A crystal with the wanted electron affinity among films with (100) faces

Goal: find a crystal among 10 films with (100) faces with an electron affinity of 2.753 eV ± 0.070 eV. Each candidate gets its own PBE+D4 run in VASP 6.6.1. Structures: relaxed earlier with PBE, then used as they were. Earlier calculations give the band gap of every candidate, listed below.

| candidate | crystal structure | film | band gap (eV) |
|---|---|---|---|
| KAlBrF3(100) | – | 7 Å, Br at the surface | 4.44 |
| Ga2O3(100) | C2/m | 6.1 Å | 2.03 |
| CaMgH4(100) | P2_1/m | 17.3 Å | 2.50 |
| Mg5TeSe3S(100) | Imm2 | 8.6 Å | 2.02 |
| In2Se3(100) | Imm2 | 6.2 Å | 1.41 |
| KAlF4(100) | – | 7 Å, F at the surface | 6.37 |
| MgSiO3(100) | C2/m | 12.6 Å | 4.45 |
| Zn2CdSeS2(100) | Imm2 | 4.0 Å | 2.31 |
| Al2O3(100) | C2/m | 5.8 Å | 4.23 |
| KAlClF3(100) | – | 7 Å, Cl at the surface | 5.13 |

Past results on films with (100) faces point one way. A larger band gap usually comes with a smaller electron affinity, and that helps decide what to try. The first run is for KAlBrF3(100): 2.574 eV. The result is below the target, so the next candidate should have a smaller band gap. Al2O3(100) has 4.23 eV and comes out at 2.749 eV. That is the one. Finished after two runs.